**Change in volume per atom of AgCl (rock salt) as a function of pressure**

At which pressure does the change in volume per atom of AgCl (rock salt) come to -7.1 %, within 0.4 %? Runs with PBE in SIESTA were made to find out. No runs were possible between or beyond the listed settings, which were 2, 4, 6 and 8 GPa.

The search began at 2 GPa, which gave -4.0 %. With the first run already at the end of the available settings and its result too high, only one side was left to search. The run at 6 GPa followed and gave -10.0 %. From the last two runs, a linear estimate pointed to about 4.1 GPa. At 4 GPa, the nearest setting available, the result was -7.3 %. The value lay within the tolerance, which ended the search.

All runs described above are listed below in the order in which they were made.

\begin{tabular}{lr}
\hline
pressure (GPa) & change in volume (\%) \\
\hline
2 & -4.0 \\
6 & -10.0 \\
4 & -7.3 \\
\hline
\end{tabular}